Search among crystals that contain oxygen for a given longitudinal speed of sound

Sought among 16 crystals that contain oxygen: a longitudinal speed of sound of 3.36 km/s, within 0.20 km/s. Candidates are calculated one at a time with PBE in VASP. The volume per atom of the candidates, from earlier calculations:

| candidate | structure | volume per atom (Å³) |
|---|---|---|
| ScInO3 | R32 | 12.645 |
| Si2N2O | Imm2 | 12.283 |
| CaTiTeO2 | P4/mmm | 18.318 |
| ZrGeO4 | P2_1 | 10.966 |
| Li2NbSbO6 | R-3 | 10.792 |
| RbLiSO4 | P6_3 | 15.692 |
| ScNbO4 | Cmmm | 12.132 |
| TaCrO4 | Cmmm | 11.089 |
| Li3NO4 | Pnma | 9.093 |
| CaTiTeO2 | P3m1 | 16.810 |
| SnO | rock salt | 16.762 |
| Ba2ZrTiO6 | Fm-3m | 14.093 |
| BaTiAl2O6 | R-3 | 13.865 |
| TaSn2BiO6 | R-3 | 15.265 |
| SrCaHf2O6 | Cmmm | 13.574 |
| SnSiO4 | C222_1 | 17.447 |

Earlier results for crystals that contain oxygen show that a larger volume per atom mostly goes with a lower longitudinal speed of sound. This guides the choice of candidates. Starting with Ba2ZrTiO6: longitudinal speed of sound 6.88 km/s. Above the target, so a larger volume per atom is tried next. SnSiO4, at 17.447 Å³, gives 3.31 km/s. Match found after two runs: this crystal meets 3.36 km/s within tolerance.